This search varies the strain along [100] under uniaxial stress for Al5GaAs6 (Cm) until its transverse strain comes within 0.050 % of -0.369 %. Each run uses PBE in GPAW. Runs are possible only at -2, -1, +1 and +2 %.

We start at +2 % and get -0.500 %. The value so far is too low. Since a crystal that is stretched in one direction usually shrinks across it, the next run uses -1 %. It gives 0.258 %. With the target between the values at -1 % and +2 %, the next setting is +1 %, between the two. It yields -0.252 %. +1 % and +2 % sit next to each other in the list of settings. Their results enclose -0.369 %, but each misses it by more than the tolerance. The search stops here with +1 % as the closest, at -0.252 %. A straight line between the two points crosses the target near +1.5 %.